# Tuning the volume per atom of NiPtSiGe (P2_1/m) through the strain along [010] under uniaxial stress

For NiPtSiGe (P2_1/m), the aim is a volume per atom of 14.133 Å³, within 0.008 Å³, and the quantity to be varied is the strain along [010] under uniaxial stress. The calculations were carried out at the PBEsol level in the unnamed plane-wave code. Calculations are, however, available only at -1.5, 0, +1.5 and +3 %, so the answer must be drawn from these settings alone.

We begin at 0 %, which gives 14.084 Å³. Because stretching a crystal usually gives it more volume, a value that is too low indicates which side of the range to explore. The next run, at +1.5 %, yields 14.136 Å³. The result lies within the tolerance, so no further runs are needed.